**Selection by band gap within crystals of space group I-4 that contain oxygen**

Among 13 crystals of space group I-4 that contain oxygen, a crystal is sought whose band gap lies within 0.2 eV of 5.1 eV. The band gap is obtained candidate by candidate from PBEsol calculations in VASP. The structures used here were relaxed beforehand with PBE. The known values of mean atomic mass for the candidates are collected in the table below.

\begin{tabular}{lr}
\hline
candidate & mean atomic mass (u) \\
\hline
SrCaWMoO8 & 45 \\
Zr2HfSiO8 & 43 \\
Hf2VAlO8 & 47 \\
ZrHfGe2O8 & 45 \\
Zr2TiSiO8 & 32 \\
BaSrRuPbO6 & 63 \\
Zr2SiGeO8 & 34 \\
ZrHfSi2O8 & 38 \\
SiO2 & 20 \\
ScPO4 & 23 \\
BaSrRuSnO6 & 54 \\
Al2AsPO8 & 24 \\
AlAsO4 & 28 \\
\hline
\end{tabular}

The choice among the candidates draws on earlier results for crystals of space group I-4 that contain oxygen, in which those with a higher mean atomic mass mostly have a smaller band gap.

The first candidate is AlAsO4, whose band gap comes out as 4.1 eV.

As the value is too low, the search moved to a lower mean atomic mass, taking SiO2 (20 u). The outcome was 5.7 eV.

The last two results, taken on a straight line, point to a mean atomic mass of approximately 23 u. This is best matched among the remaining crystals by ScPO4, with 23 u. The result was 5.1 eV.

This crystal is therefore the one sought, and the search is concluded after three runs.